The target is a volume per atom of 14.42 Å³ for VIr6Re (P-6m2), with an accepted deviation of 0.03 Å³. The required biaxial strain in the (10-10) plane is found from a series of PET-OMat-S calculations in UPET. Calculations can be performed only at -1.5, -0.75, 0, +0.75 and +1.5 %.

The search is started at 0 %, where 14.29 Å³ is found.

So far the result is too low. It is known that stretching a crystal usually gives it more volume. The search is therefore moved to +0.75 %, and 14.43 Å³ is obtained.

This is within the tolerance around the target of 14.42 Å³, and the search is ended after two runs.

An exact value of 14.42 Å³ is expected at roughly +0.696 %, as estimated by interpolation between runs.